At what strain along the line at right angles to a shortest lattice vector under uniaxial stress does the band gap of WSeS (single layer) reach 1.686 eV, to within 0.007 eV? We answer this with calculations using RPBE in PySCF 2.15.1. Each crystal structure was first relaxed with PBEsol, and the calculations were then performed on the relaxed structures. Calculations are possible at 0, +1, +2 and +3 %, but not at any setting in between.

Starting at +2 %, we obtain 1.637 eV. The result is below the target. To find which way to go, we make a second run at +3 %, which gives 1.586 eV. A linear estimate from the last two runs puts the target at about +1.0 %. The nearest setting we can use is +1 %, giving 1.685 eV. The target of 1.686 eV is met within the tolerance, and the search ends here.

The runs discussed so far are summarised below, in the order in which they were performed.

```
strain (%)  band gap (eV)
2                   1.637
3                   1.586
1                   1.685
```